# Biaxial strain in the (0001) plane needed for a chosen minimum direct gap in WGe3Pb3O12 (R3)

Question: at which biaxial strain in the (0001) plane does the minimum direct gap of WGe3Pb3O12 (R3) come to 3.680 eV, within 0.008 eV? I answer it with PBE calculations in CP2K 2026.2. The geometries come from an earlier PBEsol relaxation. The available settings are -2, -1, 0, +1 and +2 %, and nothing in between.

I begin with 0 % and get 3.721 eV. The result is too high. With only one point I do not know which way to move, so I run +1 %: 3.762 eV.

A straight line through the last two runs reaches the target at about -1.0 %. The nearest setting available is -1 %, which gives 3.675 eV. This result is within the tolerance, so no further runs are needed.